For CdHgO2 (P4/mmm), the strain along [100] under uniaxial stress is sought at which the volume per atom equals 14.41 Å³ to within 0.01 Å³. The calculations use SevenNet-l3i5 in SevenNet. Calculations are possible at 0, +0.75, +1.5 and +2.25 % and at no other settings.

Starting at +2.25 %, the result is 14.45 Å³. The value obtained is too high. Physically, stretching a crystal usually gives it more volume. The search accordingly proceeds to +0.75 %, with a result of 14.39 Å³. A linear estimate through the two latest runs gives about +1.25 %. The run at the nearest setting, +1.5 %, yields 14.42 Å³. Since this is within the tolerance, the search is closed, having taken three runs in total.